The question is which of 10 crystals with the spinel structure has a lattice parameter a of 8.004 Å, within 0.100 Å. The lattice parameter a is calculated for one candidate at a time with r2SCAN in the unnamed code.

Already available for all candidates is the mean atomic mass, as listed below.

```
candidate  mean atomic mass (u)
Mg2SiO4                      20
Zn2SnO4                      45
MgRh2O4                      42
Cr2FeO4                      32
Cr2FeSe4                     68
Co2NiO4                      34
In2CdS4                      67
In2HgS4                      80
Cr2FeS4                      41
Cr2FeTe4                     96
```

The candidates were chosen with the help of a trend seen in earlier results for crystals with the spinel structure: where the mean atomic mass is higher, the lattice parameter a is mostly larger as well.

The first candidate is In2HgS4, for which 10.942 Å is obtained. The value lies above the target, and a candidate with a lower mean atomic mass is taken: Cr2FeO4 (32 u), which gives 8.349 Å. Fitting a straight line to the last two results gives a mean atomic mass of about 26 u. So Mg2SiO4 is next, at 20 u. Its result is 8.062 Å. Since the result lies within the tolerance of the target, the search among the crystals is ended here, after three runs.